### Finding the strain along [100] under uniaxial stress that gives HfNb3Si4 (Pm) the density we want

For HfNb3Si4 (Pm), we look for the strain along [100] under uniaxial stress that brings the density to 7.46 g/cm³, within 0.01 g/cm³. Each run uses PBE in GPAW. We can only run calculations at -1.2, 0, +1.2 and +2.4 %, so those are the settings we have to work with.

We begin with 0 %, which gives 7.42 g/cm³. Right now we are too low. Here the physics helps: stretching a crystal usually lowers its density. That points us to -1.2 %, which gives 7.46 g/cm³. We now hit 7.46 g/cm³ within the tolerance, which finishes the search after two runs.